Target: a minimum direct gap of 6.22 eV, tolerance 0.20 eV, among 13 crystals that contain oxygen. The calculations use PBEsol in GPAW and treat one candidate at a time. Structure relaxation precedes these calculations and uses r2SCAN.

Already known for each candidate is the mean atomic mass, listed here:

\begin{tabular}{lr}
\hline
candidate & mean atomic mass (u) \\
\hline
Ti3N2O3 (Cm) & 27.45 \\
HgPb2B2O6 (R-3m) & 66.60 \\
Ca2HgB2O6 (R-3m) & 36.21 \\
GePb2O6 (C222) & 64.78 \\
SrZrAl2O6 (P4/mmm) & 32.88 \\
TeSeO4 (Ima2) & 45.09 \\
SiGeSn2O8 (Imm2) & 38.84 \\
BeO (wurtzite) & 12.51 \\
Si2N2O (Cmc2\_1) & 20.04 \\
Sr2TiPbO6 (P4/mmm) & 52.63 \\
TiSiO4 (I-4m2) & 23.32 \\
SiGeP2O (P2\_1) & 35.73 \\
Si3CO8 (Fmm2) & 18.69 \\
\hline
\end{tabular}

In crystals that contain oxygen, a higher mean atomic mass usually comes with a smaller minimum direct gap, according to earlier results. The search relies on this. The search begins with HgPb2B2O6, whose minimum direct gap is 1.66 eV. The value is too low. Next comes SrZrAl2O6, with a lower mean atomic mass of 32.88 u, and it gives 2.28 eV. That is too low, so the next candidate has a lower mean atomic mass: BeO, at 12.51 u. It gives 7.50 eV. A straight line through the last two results puts the target at a mean atomic mass of about 17.50 u. Of the remaining candidates, Si3CO8 comes closest (18.69 u) and gives 6.28 eV. This crystal is the one the search looks for, and the search ends after four runs.